**Among crystals of space group Cm, one with the right band gap**

The search covers 15 crystals of space group Cm, looking for one with a band gap of 0.87 eV, within 0.20 eV. Each candidate is calculated separately with r2SCAN in GPAW. The table shows the formation energy for every candidate, taken from earlier calculations.

```
candidate       formation energy (eV/atom)
Ta3Nb3As5P                         -0.7758
ZnCd5SeS5                          -0.8253
MgZrS3                             -1.6747
Si5GeSnC3                           0.2719
WMo7N8                             -0.4880
Ge3SnPb3C                           0.4871
Hf5Se3S                            -1.1155
Si5Ge4C5                            0.4828
Ge8Te5Se3                          -0.0819
ZrSi5Ge4C2                          0.1085
Ge2Sb2Te4S                         -0.0483
Al2SiGeO7                          -2.7258
Mg3Sc2Al3InO12                     -3.1167
In6SbAsP4                          -0.3457
Ge6SnPbTe8                         -0.1090
```

A pattern from earlier results for crystals of space group Cm helps here: those whose formation energy is higher mostly have a band gap that is smaller. First up is Ge8Te5Se3, which gives 0.38 eV. The result lies below the target. We move to a crystal with a lower formation energy, WMo7N8 (-0.4880 eV/atom), and get 0.00 eV. Against the rule of thumb, WMo7N8 takes us further from the target. The formation energy is evidently not the only thing that counts, and the search continues. Since the result is too low, the search turns to Hf5Se3S, whose formation energy is lower at -1.1155 eV/atom. Its result is 0.00 eV. The value falls short, which calls for a lower formation energy. Next comes MgZrS3, with -1.6747 eV/atom, and it yields 0.74 eV. That matches the target of 0.87 eV within the tolerance, so the search ends with this crystal.